Search over thickness of a film with (110) faces for a given minimum direct gap of InN (zinc blende)

The runs below seek the thickness of a film with (110) faces at which InN (zinc blende) has a minimum direct gap of 0.732 eV, within 0.020 eV. All of them were carried out with PBE+rVV10L in VASP. The crystal structures used here had already been relaxed with r2SCAN before these calculations were run. Because runs are possible only at 5.4, 8.9, 12.5 and 16.1 Å, any setting outside this list lies beyond what the data set can address.

The first run, at 16.1 Å, gives 0.241 eV. The search began at one end of the settings, where the result turned out too low. Only one direction was left open after that, and the following run, at 8.9 Å, gave 0.477 eV.

Moving in the same direction as before, since the previous step fell short, the next run at 5.4 Å yields 0.723 eV. This meets the target of 0.732 eV within the tolerance, and the search stopped after three runs in total.

The runs described above are summarised in the table that follows, listed in the order in which they were run.

| thickness (Å) | minimum direct gap (eV) |
|---|---|
| 16.1 | 0.241 |
| 8.9 | 0.477 |
| 5.4 | 0.723 |